Calculations with rev-vdW-DF2 in Quantum ESPRESSO 7.5 are run on 10 crystals of space group Fmm2 in turn. The aim is a band gap of 0.6 eV. The tolerance is 0.1 eV. The following table lists the mean atomic mass of the candidates, which is already known.

| candidate | mean atomic mass (u) |
|---|---|
| B8PN7 | 13.47 |
| Sn8SeS7 | 78.32 |
| BSb | 66.28 |
| B8SbN7 | 19.14 |
| Sr2Pb2SO3 | 83.71 |
| Al2B3N5 | 15.64 |
| Te2S | 95.75 |
| BP | 20.89 |
| BN | 12.41 |
| BAs | 42.87 |

In earlier results for crystals of space group Fmm2, the mean atomic mass and the band gap mostly move in opposite directions. Candidates with a higher mean atomic mass are therefore expected to have a smaller band gap. This guides the choice.

The search begins with Al2B3N5, which gives a band gap of 2.5 eV.

The target is lower than this result. The next choice is BSb, whose mean atomic mass is higher, at 66.28 u. It gives 0.0 eV.

The value is too low. BAs is calculated next, because its mean atomic mass of 42.87 u is lower. The result is 0.0 eV.

The result lies below the target. The search moves to a lower mean atomic mass. The next candidate is BP, with 20.89 u. It yields 0.0 eV.

Since the value is too low, the next crystal needs a lower mean atomic mass. B8SbN7 has a mean atomic mass of 19.14 u. Its calculated value is 0.7 eV.

This crystal meets the tolerance. The search among candidates is complete.